Which thickness of a film with (10-10) faces gives AlN (wurtzite) a mean nearest-neighbour distance of 1.83 Å? We accept results within 0.01 Å. The calculations use Quantum ESPRESSO with PBE. The available settings are 5.4, 8.1, 10.9 and 13.6 Å. Runs at any other setting are not possible.

We begin with 10.9 Å and obtain 1.85 Å. We are above the target. To find the direction, we also run at 5.4 Å. This gives 1.80 Å. Since the target falls between the results at 5.4 Å and 10.9 Å, we go to 8.1 Å. There we obtain 1.83 Å. It is within the tolerance. So three runs were enough to reach the target.

All runs described above are listed here in order.

| thickness (Å) | mean nearest-neighbour distance (Å) |
|---|---|
| 10.9 | 1.85 |
| 5.4 | 1.80 |
| 8.1 | 1.83 |